Search over share of W replaced by Co for a target lattice parameter a of W (bcc)

For W (bcc), the share of W replaced by Co is varied until the lattice parameter a is within 0.002 Å of 3.179 Å. All runs use CHGNet 0.3.0 in the chgnet package. The data set contains runs at 0, 3.12, 6.25 and 12.5 % and at no other settings.

The first run, at 6.25 %, gives 3.172 Å. Too low. To find the direction, the next run is made at 0 %, giving 3.185 Å.

From the last two points, a straight line predicts the target at about 2.9 %. Running at 3.12 %, the nearest available value, gives 3.180 Å. That lies within the tolerance, so no further runs are made.